# Dependence of the electron affinity of SnSiO4 (Pmn2_1) on the thickness of a film with (100) faces

At what thickness of a film with (100) faces does the electron affinity of SnSiO4 (Pmn2_1) come to 5.88 eV, within 0.01 eV? To find out, calculations were run with PBEsol in Quantum ESPRESSO 7.5. Calculations are available only at the settings 4.4, 5.9, 7.4 and 8.9 Å.

At 7.4 Å, the first calculation yields 5.90 eV. The first result exceeds the target. To learn which way the value changes, a second run is made at 4.4 Å, and it yields 6.81 eV. The change went the wrong way. A calculation on the other side, at 8.9 Å, yields 5.88 eV. This is close enough to the target of 5.88 eV, and the search stops.

Each run mentioned above appears in the table below, listed in the order of its calculation.

```
thickness (Å)  electron affinity (eV)
7.4                              5.90
4.4                              6.81
8.9                              5.88
```